**Finding the pressure that gives ZnPbSeS (P4/mmm) a chosen lattice parameter c**

To find where the lattice parameter c of ZnPbSeS (P4/mmm) equals 5.63 Å within 0.01 Å, we vary the pressure and calculate each setting with r2SCAN in VASP 6.6.1. We compute this quantity only at 0, 2, 4 and 6 GPa.

A first calculation at 4 GPa gives 5.69 Å. Because pressure usually shortens the lattice parameters and the present value is too high, we choose 6 GPa as the next setting. It gives 5.64 Å. The result meets the tolerance, and no further runs are needed.